For PbTiO3 (P4mm), the pressure giving a volume per atom of 11.309 Å³ within 0.100 Å³ is sought through PET-OMAD-S calculations in UPET 0.3.1. Within this study, simulations are restricted to 0, 5, 10 and 20 GPa.

Starting from 0 GPa, the result is 12.639 Å³. Because pressure lowers the volume per atom, a result that is too high points to 5 GPa as the next setting. This run gives 11.913 Å³. Next comes 10 GPa, the setting closest to the linear estimate of about 9.2 GPa. It gives 11.533 Å³. Still short of the target after a step in the right direction, the search continues at 20 GPa, yielding 11.002 Å³. Since neither 10 GPa nor 20 GPa gives a result within the tolerance, no setting is found, even though these neighbours bracket the target of 11.309 Å³. The closest is 10 GPa, at 11.533 Å³. By linear interpolation, the target corresponds to about 14.2 GPa.